Our aim was to tune the pressure until the Grüneisen parameter of BAs (zinc blende) came within 0.005 of 0.740. All runs were done in VASP with PBEsol. The runs were limited to 0, 3, 6, 9 and 12 GPa, so no other settings were available to us.

The first run, at 0 GPa, gives 0.796. The value from the first run, at the extreme setting, was too high. With only one direction left to go, we moved on to 3 GPa. This run gave 0.765. From a straight line through the last two runs we expect the target at about 5.4 GPa. The nearest setting is 6 GPa, giving 0.737. This is close enough to 0.740, and we are done after three runs.